The task is to find, among 12 crystals that contain cadmium, one with a band gap of 2.1 eV within 0.1 eV. The band gap is calculated with LDA in GPAW 26.7.0, candidate by candidate. The structures used here had been relaxed with r2SCAN.

The mean atomic mass of each candidate is already known:

```
candidate   structure  mean atomic mass (u)
Cd2PbO4          Pbam                  70.9
MgZn2CdS4          Cm                  49.5
AlCd2AgSe4      I-42m                  84.4
Cd2PbTe2Se         Cm                 127.7
Zn5CdTe6           Cm                 100.4
CdPbAs2          Aem2                 117.4
MgCdTe2         P-4m2                  98.0
CdCl2            Pnnm                  61.1
ZnCd3Se4           Pm                  89.8
CdSnSb2        Pmn2_1                 118.7
Cd2SiH2O5        Imm2                  33.5
CdS            P6_3mc                  72.2
```

Among crystals that contain cadmium, a higher mean atomic mass has mostly gone with a smaller band gap in earlier results, and the choice follows this. We start with CdS. Its band gap comes out as 0.8 eV. The value falls short, so we choose a lower mean atomic mass. Cd2SiH2O5, with 33.5 u, gives 2.1 eV. This crystal fits the target within tolerance, so the search stops here.